The task is to find which of 12 point defects in crystals that contain oxygen has a change in volume per atom of 3.1 %, to within 0.4 %. Calculations with MACE-MPA-0+D3(BJ) in MACE 0.3.16 give the change in volume per atom of one candidate at a time.

For each candidate, earlier calculations already provide the distance to the site's neighbours. The following table summarises these values.

```
candidate	crystal structure	defect	mean distance to neighbours (Å)
KAlSiO4	P6_3	4.17% N	1.7051
InCuO2	R-3m	Cd-doped, cell of 28 atoms	2.3220
Li8S3O	Pm-3m	P-doped, cell of 48 atoms	2.4469
Li2ZrTeO6	R3	25% Pb	2.4112
MgZnO2	P3m1	Cu-doped, cell of 32 atoms	2.0067
K3NaCr2O8	P-3m1	12.5% Br	2.4227
ZnAl4SnO8	C2/m	12.5% N	1.8935
Ba2ZrSnO6	Fm-3m	Sb-doped, cell of 40 atoms	2.0260
MgO	I4/mmm	N-doped, +0.8% biaxial strain in the (001) plane, cell of 54 atoms	2.0761
NaLiNb2O6	R3	Hg-doped, cell of 40 atoms	2.4328
CaMg4O5	R-3m	6.67% P	2.3865
KAlGeO4	P31c	16.7% Si	1.6377
```

The search draws on a trend among point defects in crystals that contain oxygen: in earlier results, those with a larger distance to the site's neighbours mostly show a larger change in volume per atom.

First in line is Hg-doped NaLiNb2O6, with a calculated change in volume per atom of 2.3 %.

That is too low, so the next candidate has a larger distance to the site's neighbours: P-doped Li8S3O, at 2.4469 Å. It gives 2.9 %.

This matches the target of 3.1 %, and the search stops after two runs.